The aim is to find, among 12 crystals that contain nitrogen, one with an effective electron mass of 0.17 mₑ to within 0.02 mₑ. I compute the effective electron mass for one candidate at a time using rSCAN in GPAW 26.7.0. The geometries come from an earlier relaxation with PBEsol, not from the method used for the properties.

From earlier calculations, I have the following values of band gap for the candidates.

```
candidate,structure,band gap (eV)
AlIn2N3,P3m1,0.7
GaAlN2,R3m,3.4
YAlN2,P3m1,2.3
YAl4BN6,P3m1,2.3
YGaN2,P3m1,1.3
Si5CN8,F-43m,2.3
YAl4GaN6,Cm,3.3
Al4GaInN6,Cm,2.9
YScN2,P3m1,1.6
ScAlN2,R3m,3.5
NaLiSi4N6,Cm,5.2
Ga3In2N5,C2,1.1
```

For crystals that contain nitrogen, earlier results indicate that the effective electron mass is mostly larger where the band gap is larger. This guides my choice. The first candidate is AlIn2N3, for which I obtain 0.10 mₑ. The result falls short of the target. I therefore choose Ga3In2N5, whose band gap is larger at 1.1 eV, and obtain 0.11 mₑ. Following a straight line through the last two results, the target should lie near a band gap of 3.5 eV. The closest remaining candidate, ScAlN2 at 3.5 eV, gives 1.90 mₑ. A linear estimate from the last two points gives a band gap of about 1.2 eV. I therefore calculate YGaN2, with 1.3 eV the closest remaining, and get 0.16 mₑ. I therefore take this crystal as the one I was looking for, since its result meets the target within the tolerance. In total I made four runs.